We want to find the biaxial strain in the (100) plane at which Ba2TiSnO6 (P4/mmm) has a volume per atom of 13.012 Å³, give or take 0.020 Å³. The runs use PBEsol in VASP. Only the following settings are available for runs: -2.4, -1.6, -0.8 and 0 %.

Running at 0 % first, we obtain 13.420 Å³.
Running -1.6 % next gives 13.140 Å³. This setting was chosen because the value was too high and stretching a crystal usually gives it more volume.
A linear estimate from the last two runs suggests -2.33 %. The nearest setting on offer is -2.4 %, and it gives 13.004 Å³.
The run at -2.4 % gives 13.004 Å³, which is close enough to 13.012 Å³. That completes the search in three runs.